Exercise: which of 12 crystals of space group P-6m2 that contain selenium has a maximum zone-centre phonon frequency without LO shift of 300 cm⁻¹, within 9 cm⁻¹? The maximum zone-centre phonon frequency without LO shift is calculated with LDA in CP2K, one candidate at a time. From earlier calculations, each candidate has a known volume per atom. The table gives them.

<table>
<tr><th>candidate</th><th>volume per atom (Å³)</th></tr>
<tr><td>Ga2SeS</td><td>22.2</td></tr>
<tr><td>GaInSe2</td><td>26.0</td></tr>
<tr><td>AlSe</td><td>24.0</td></tr>
<tr><td>In2TeSe</td><td>31.4</td></tr>
<tr><td>CrMoSe4</td><td>18.8</td></tr>
<tr><td>YHSe</td><td>15.5</td></tr>
<tr><td>Y2GaInSe6</td><td>26.3</td></tr>
<tr><td>GaSe</td><td>23.7</td></tr>
<tr><td>MoSeS</td><td>18.2</td></tr>
<tr><td>MoTeSe</td><td>22.2</td></tr>
<tr><td>Al2SeS</td><td>22.4</td></tr>
<tr><td>Ga2TeSe</td><td>26.6</td></tr>
</table>

Among crystals of space group P-6m2 that contain selenium, a larger volume per atom mostly goes with a lower maximum zone-centre phonon frequency without LO shift. This is known from earlier results, and it guides our choice.

We start with CrMoSe4. The result is 404 cm⁻¹.

The value exceeds the target. Next is Ga2SeS, with a larger volume per atom, namely 22.2 Å³. The calculation gives 351 cm⁻¹.

Draw a straight line through the last two points. It meets the target near a volume per atom of 25.5 Å³. The closest remaining candidate is GaInSe2 (26.0 Å³). The result is 298 cm⁻¹.

This is the crystal sought. We found it after three runs.